Which pressure gives AlBP2 (P-4m2) the wanted density

Search for AlBP2 (P-4m2): at what pressure is the density equal to 2.74 g/cm³, within 0.02 g/cm³? Each run is an r2SCAN calculation in GPAW 26.7.0. Runs are available only at 0, 5, 10, 15 and 20 GPa.

The search starts at 0 GPa. The result is 2.60 g/cm³. Current value: too low. It is known that pressure raises the density. That points to 5 GPa, which gives 2.71 g/cm³.

The value moved the right way, not far enough. Going on to 10 GPa gives 2.80 g/cm³. No available setting hits 2.74 g/cm³. Between 5 GPa and 10 GPa the result crosses the target, but both ends fall outside the tolerance. Nearest: 5 GPa, 2.71 g/cm³. Straight-line estimate: about 6.7 GPa.

The runs above are collected in the following table, oldest first.

```
pressure (GPa)	density (g/cm³)
0	2.60
5	2.71
10	2.80
```